Which of 12 crystals that contain cadmium has a band gap of 1.132 eV, within 0.100 eV? The band gap is calculated for one candidate at a time with rSCAN in VASP 6.6.1. All calculations start from structures relaxed with PBE. The mean atomic mass of each candidate is listed below. These values are already known.

| candidate | mean atomic mass (u) |
|---|---|
| MgCdSe2O8 (C2/m) | 35.22 |
| Mg10ZnCdO12 (P-1) | 25.53 |
| RbKCd2F6 (Fm-3m) | 46.34 |
| MgCdSeS (P3m1) | 61.94 |
| CdGeB4 (Pmmm) | 38.05 |
| In2Cd3SiO8 (Cm) | 51.64 |
| CdSO4 (Pmn2_1) | 34.74 |
| CdPb5Se2S4 (C2/m) | 119.55 |
| CdSeO4 (Cmcm) | 42.56 |
| ZnCdTeSe (R3m) | 96.09 |
| CdPbTe2 (Pmn2_1) | 143.70 |
| CdSnO3 (C2/m) | 55.82 |

Earlier results for crystals that contain cadmium show that a higher mean atomic mass mostly goes with a smaller band gap. This guides the choice among the candidates.

The search starts with CdSeO4, whose band gap is 2.281 eV. Since this exceeds the target, the search moves to a higher mean atomic mass. MgCdSeS has 61.94 u and gives 1.752 eV. The linear estimate from the last two results is a mean atomic mass of about 84.65 u. Among the remaining candidates, ZnCdTeSe is nearest, with 96.09 u. The result is 1.071 eV. ZnCdTeSe gives 1.071 eV, which meets the target of 1.132 eV. The search needed three runs.